Which of 8 crystals of space group P6_3/mcm has a band gap of 0.87 eV, within 0.09 eV? To find out, I calculated the band gap of the candidates one at a time with LDA in CP2K. The table below lists the mean atomic mass of each candidate, which was known beforehand:

| candidate | mean atomic mass (u) |
|---|---|
| AlB2N3 | 15.10 |
| Zr5SiSb3 | 94.39 |
| B2SbN3 | 30.90 |
| Mn5Si3 | 44.87 |
| Zr5Sb3As | 99.59 |
| Zr5GaSn3 | 98.00 |
| Zr5AlSn3 | 93.25 |
| InB2N3 | 29.74 |

For crystals of space group P6_3/mcm, earlier results indicate that the band gap is mostly smaller where the mean atomic mass is higher. The choice of candidates followed this.

The first candidate was B2SbN3, for which the band gap came out as 0.15 eV. Since this falls short of the target, I turned to a crystal with a lower mean atomic mass, namely AlB2N3 (15.10 u), and obtained 2.87 eV. On a straight line through the two latest results, the target corresponds to a mean atomic mass of about 26.72 u. Among the remaining crystals, InB2N3 is closest at 29.74 u. It gave 2.25 eV. I regret that the search ended without finding a crystal that meets the requirement. By the rule that guided it and by the results obtained, the mean atomic mass of the wanted crystal should fall between 29.74 u and 30.90 u. No untried candidate lies in that interval. Of all the crystals computed, B2SbN3 came closest, with 0.15 eV.